# On the strain along [001] under uniaxial stress required for a given minimum optical phonon frequency of Si (diamond)

The task is to find the strain along [001] under uniaxial stress at which the minimum optical phonon frequency of Si (diamond) reaches 516.44 cm⁻¹, within 0.40 cm⁻¹. This is answered by calculations with PBE in SIESTA 5.4.2. Runs are possible at -1.6, -0.8, +0.8 and +1.6 %, and at no intermediate or other setting.

Starting at +1.6 %, the calculation gives 507.85 cm⁻¹. The first run, at the extreme setting, gave a value that was too low, which leaves only one direction open. The run at −0.8 % comes next and yields 514.35 cm⁻¹. A straight line through the last two runs reaches the target at about −1.57 %. The nearest available setting is −1.6 %, which gives 516.47 cm⁻¹. This lies within the tolerance of the target value, and no further runs are needed.

The runs described above are listed in the table below, in the order in which they were carried out.

| strain (%) | min. optical phonon at Γ (cm⁻¹) |
|---|---|
| 1.6 | 507.85 |
| −0.8 | 514.35 |
| −1.6 | 516.47 |